We searched 11 crystals of space group R-3m for one with a minimum optical phonon frequency of 93.0 cm⁻¹, within 6.0 cm⁻¹, computing the minimum optical phonon frequency of each candidate in turn with PET-OMAD-S in UPET.

For each candidate the mean atomic mass was known beforehand, as the table shows.

| candidate | mean atomic mass (u) |
|---|---|
| Zr3Hf4N7 | 78 |
| Ba2NCl | 81 |
| WMoB4 | 54 |
| NaHF2 | 15 |
| Ba2AsCl | 96 |
| Zn2TeSe | 84 |
| Al4CuIr | 61 |
| NaCoO2 | 28 |
| Ag4Au | 126 |
| Ba2PCl | 85 |
| MoSiN2 | 38 |

Among crystals of space group R-3m, a higher mean atomic mass has mostly gone with a lower minimum optical phonon frequency in earlier results, and this guides which candidate to try.

A first calculation for Ag4Au yields a minimum optical phonon frequency of 42.4 cm⁻¹.

Since the result is too low, we chose Ba2AsCl, whose mean atomic mass is lower at 96 u, and obtained 72.4 cm⁻¹.

Joining the last two results by a straight line suggests a mean atomic mass of roughly 75 u. The closest remaining candidate is Zr3Hf4N7, at 78 u, which yields 67.1 cm⁻¹.

The result for Zr3Hf4N7 moved away from the target, against the rule of thumb, so the mean atomic mass is clearly not all that counts. We continued the search nonetheless. Since the result is too low, we chose Al4CuIr, whose mean atomic mass is lower at 61 u, and obtained 96.2 cm⁻¹.

That is close enough to the target, 93.0 cm⁻¹, and the search ends with this crystal after four runs.